The search ran over 15 crystals that contain lithium, looking for a Debye temperature of 270 K within 10 K. Candidates were calculated one after another with PBEsol in GPAW. Here is the volume per atom for each candidate, as known from earlier calculations.

```
candidate	volume per atom (Å³)
SrLi4Se2I2 (P4/mmm)	27.7
Na3LiH4 (Pm-3m)	12.4
Li3NbTe3S (R3m)	32.3
LiIrS2 (P-3m1)	15.6
LiAg2Br3 (Cmmm)	22.4
Li2HCl (R-3m)	12.8
LiAl2Rh (Heusler)	13.5
NaLi5As2 (P3m1)	17.5
LiAuS2 (Pnnm)	18.9
LiMg2Pt (Heusler)	16.2
LiBiTe2 (R-3m)	28.5
LiInSe2 (P3m1)	25.7
KLiZnTe2 (I-4m2)	27.6
LiInSe2 (P-4m2)	25.7
LiGa2 (P6/mmm)	16.7
```

Earlier work on crystals that contain lithium had shown that a larger volume per atom mostly meant a lower Debye temperature, so we chose accordingly.

1. We picked LiMg2Pt to start with, and it came out at 314 K.
2. That was too high, so the next crystal had a larger volume per atom. It was LiAuS2, with 18.9 Å³, and it gave 169 K.
3. The linear estimate from the last two results gave a volume per atom of about 17.0 Å³ for the target. Nearest among the rest was LiGa2, at 16.7 Å³, with a result of 266 K.

That matched the target of 270 K, and the search ended after three runs.